**Setting the change in volume per atom of Al2Ga5SbAs6 (R3m) by adjusting the pressure**

The aim of this search is to find the pressure at which the change in volume per atom of Al2Ga5SbAs6 (R3m) reaches −5.725 %, within 0.300 %. The question is answered with GFN1-xTB calculations in tblite. It should be kept in mind that the runs are restricted to the settings 2, 4, 6 and 8 GPa.

The first calculation, at 2 GPa, gives −3.141 %. With the first run at an extreme setting and its value too high, all remaining choices lay on one side. Of these, 6 GPa was taken next. Its result was −7.963 %. Drawing a straight line through the last two runs places the target near 4.1 GPa. The closest setting that can be used is 4 GPa, and there the result is −5.760 %. The value now agrees with the target of −5.725 % within the tolerance, and the search is complete after three runs.